We searched for the biaxial strain in the (001) plane that brought the band gap of Al2Ga2GeO8 (Cm) to 2.82 eV, within 0.01 eV, using PBE calculations performed with VASP. The grid of settings comprised -0.8, 0, +0.8 and +1.6 % only.

Starting at 0 %, we obtained 2.73 eV. The value was too low. To establish which way to proceed, a second run was carried out at −0.8 %, with the result 2.82 eV. The value was within the tolerance, and the search was complete after two runs.